Candidates: 10 films that contain scandium. Target minimum direct gap 0.517 eV ± 0.080 eV. One calculation per candidate, PBEsol, the unnamed code. Mean nearest-neighbour distance for each candidate, from earlier calculations:

| candidate | crystal structure | film | mean nearest-neighbour distance (Å) |
|---|---|---|---|
| Sc2InN3(10-10) | P-3m1 | 5.6 Å | 2.022 |
| Sc3AlN4(010) | C2/m | 4.6 Å | 2.011 |
| ScPdSb(110) | half-Heusler | 4.4 Å | 2.570 |
| ScGa2InO6(100) | – | 13 Å, Sc at the surface | 1.895 |
| ScAlIn2N4(010) | Cm | 6.8 Å | 1.954 |
| ScIn2Cu3O6(010) | C2/m | 4.9 Å | 1.868 |
| CuScO2(11-20) | R-3m | 8.0 Å | 1.866 |
| Sc2AlInN4(010) | Cm | 4.7 Å | 1.991 |
| Sc2GaN3(100) | Cmc2_1 | 5.4 Å | 2.005 |
| Sc6TeO12(11-20) | R-3 | 9.2 Å | 1.963 |

The choice of candidates relies on earlier results for films that contain scandium, in which a larger mean nearest-neighbour distance has mostly come with a smaller minimum direct gap.

1. Start with Sc2GaN3(100): 1.022 eV.
2. Above target, so larger mean nearest-neighbour distance next: Sc2InN3(10-10), mean nearest-neighbour distance 2.022 Å, gives 0.554 eV.

This crystal fits. No further candidates checked.